## Which share of Bi replaced by Ga gives AlBi3O6 (R3) the mean nearest-neighbour distance we want

The question is at which share of Bi replaced by Ga the mean nearest-neighbour distance of AlBi3O6 (R3) reaches 1.99 Å, within 0.01 Å. I answered it with PBEsol calculations in Quantum ESPRESSO. The settings available to me are 0, 33.3, 50, 83.3 and 100 %, and nothing in between.

The first run, at 83.3 %, gives 1.93 Å. This is too low. I needed a second point to see the direction. At 100 % I get 1.91 Å. From the last two runs, a linear estimate gives about 33 %. The closest available choice is 33.3 %. The result there is 2.00 Å. That result meets the target within the tolerance. No further runs are needed.